# Locating a crystal with a set minimum direct gap among films with (010) faces

Objective: a minimum direct gap of 3.180 eV ± 0.100 eV among 13 films with (010) faces. Method: PBEsol in VASP, one candidate per run. The candidates and their mean nearest-neighbour distances, as obtained in earlier calculations, are listed here.

| candidate | crystal structure | film | mean nearest-neighbour distance (Å) |
|---|---|---|---|
| MgZnCd2S4(010) | Cm | 4.0 Å | 2.3308 |
| Ga4InP5(010) | Cm | 3.9 Å | 2.3068 |
| Ga3SbAsP(010) | Cm | 8.1 Å | 2.4051 |
| NaSc2AgO4(010) | C2/m | 6.4 Å | 2.0269 |
| MgZn3SeS3(010) | Cm | 3.9 Å | 2.2767 |
| SrF2(010) | Pnma | 5.7 Å | 2.3553 |
| TaInO4(010) | P2/c | 11.6 Å | 1.9539 |
| OsSbSe(010) | P2_1/c | 6.3 Å | 2.4703 |
| CuAgS(010) | Cmcm | 13.4 Å | 2.2654 |
| YNbO4(010) | P2/c | 10.8 Å | 1.9305 |
| KLaC2O6(010) | Cm | 7.8 Å | 1.5363 |
| TaVCdO6(010) | Cm | 7.4 Å | 1.8275 |
| In4SbAsP2(010) | Cm | 8.6 Å | 2.5774 |

Guiding rule, from earlier results for films with (010) faces: the mean nearest-neighbour distance and the minimum direct gap mostly move in opposite directions, so a larger mean nearest-neighbour distance points to a smaller minimum direct gap.

The search begins with Ga3SbAsP(010), for which the result is 1.011 eV.

Below target. The next candidate, NaSc2AgO4(010), has a smaller mean nearest-neighbour distance of 2.0269 Å and returns 2.759 eV.

Linear estimate from the last two points: mean nearest-neighbour distance about 1.9358 Å. The closest remaining candidate is YNbO4(010), at 1.9305 Å, which yields 3.298 eV.

The last two results, joined by a straight line, point to a mean nearest-neighbour distance of roughly 1.9516 Å. Next: TaInO4(010) (1.9539 Å), result 3.155 eV.

The value agrees with 3.180 eV within tolerance, which identifies this crystal as the one being searched for.